Target: volume per atom of LaMn2Si2 (I4/mmm) equal to 16.120 Å³, tolerance 0.040 Å³. Variable: biaxial strain in the (001) plane. Method: PBEsol. Program: GPAW. Runs are available only at the following settings: -3, -1.5, 0, +1.5 and +3 %.

At 0 %, the calculated value is 16.526 Å³.

Because stretching a crystal usually gives it more volume, and the value obtained so far is too high, the search moves to -1.5 %. This run gives 16.303 Å³.

A straight line through the last two runs reaches the target at about -2.7 %. The nearest available setting is -3 %, which gives 16.093 Å³.

This meets the target: at -3 % the value is 16.093 Å³. The search used three runs.

Each run described above appears below, ordered by time of execution.

\begin{tabular}{lr}
\hline
strain (\%) & volume per atom (Å³) \\
\hline
0 & 16.526 \\
-1.5 & 16.303 \\
-3 & 16.093 \\
\hline
\end{tabular}